Finding the pressure that gives Al4C3 (R-3m) a chosen linear thermal expansion coefficient at 300 K

Our task is to find the pressure at which Al4C3 (R-3m) has a linear thermal expansion coefficient at 300 K of 3.76 ×10⁻⁶/K, within 0.10 ×10⁻⁶/K. Calculations with PET-OMAD-S, run in UPET 0.3.1, will answer it. Only the settings 0, 5, 10, 15 and 20 GPa are open to calculation, and no values in between can be tried.

Our first calculation is made at 0 GPa. It gives 5.69 ×10⁻⁶/K. An extreme setting was used first, and it produced a value above what we want. The search can only go one way from there. The next run, with 5 GPa, gives 4.81 ×10⁻⁶/K. By a straight-line estimate from the two latest runs, we need about 11.0 GPa. The closest setting is 10 GPa, which gives 4.45 ×10⁻⁶/K.

Drawing a straight line through the last two results, we expect the target at roughly 19.6 GPa. We run at 20 GPa, the closest available setting, and obtain 3.22 ×10⁻⁶/K. The last two points, joined by a straight line, reach the target at about 15.6 GPa. At 15 GPa, the nearest setting, the result is 3.79 ×10⁻⁶/K. The search is finished, since this value is close enough to 3.76 ×10⁻⁶/K. It took five runs.